We search 12 crystals that contain niobium for a density of states near the Fermi level of 0.20 states/eV per atom, within 0.04 states/eV per atom. The calculations use PBE in VASP. One candidate is done at a time. Earlier calculations give the mean nearest-neighbour distance of each candidate:

```
candidate           mean nearest-neighbour distance (Å)
HfTa3NbC5 (Imm2)                                 2.2408
TaNb (P4/nmm)                                    2.8664
ZrNbAu2 (Amm2)                                   2.8648
TaNb2CN2 (P3m1)                                  2.2320
BaCaNb2O6 (P4/mmm)                               2.1883
Ba2NbFeO6 (Amm2)                                 2.1451
KSrNb2O6 (P4/mmm)                                2.1848
NbAlAgRu (I-4m2)                                 2.7102
HfTaNbC3 (P3m1)                                  2.2536
Nb3Al2W3 (R32)                                   2.6171
NbW (R-3m)                                       2.8005
NbCr (R-3m)                                      2.6169
```

Among crystals that contain niobium, earlier results link the two properties. When the mean nearest-neighbour distance is larger, the density of states near the Fermi level is mostly higher. The choice follows this.

1. For NbAlAgRu, the first candidate, the calculation gives 1.03 states/eV per atom.
2. Since the result is too high, the next candidate has a smaller mean nearest-neighbour distance. This is KSrNb2O6, with 2.1848 Å. Its result: 0.18 states/eV per atom.

That is close enough to 0.20 states/eV per atom. This crystal is the answer.